The question for TaNb3S8 (P2/m) is this: at which biaxial strain in the (001) plane does its density come to 5.412 g/cm³, within 0.020 g/cm³? Calculations with PBE+D3(BJ) in VASP will tell us. The only settings at which we can run the calculation are -2, -1, 0, +1 and +2 %.

Starting at 0 %, we obtain 5.232 g/cm³. So far the result is too low. Physics tells us that stretching a crystal usually lowers its density, and following that hint we move to -2 %, where the value comes out at 5.413 g/cm³. At -2 % we have 5.413 g/cm³, close enough to 5.412 g/cm³, and the search is complete after two runs.